Task: find the thickness of a film with (11-20) faces that brings the density of states near the Fermi level of Al3Ir (P6_3/mmc) to 0.278 states/eV per atom (tolerance 0.007 states/eV per atom). Method: LDA, program: SIESTA 5.4.2. The calculations are restricted to the settings 4.3, 6.4, 8.6 and 10.7 Å.

The search begins at 6.4 Å, where the value is 0.336 states/eV per atom. Too high, direction unknown. Second run at 8.6 Å: 0.282 states/eV per atom. The result lies within the tolerance, and the search stops here, after two runs.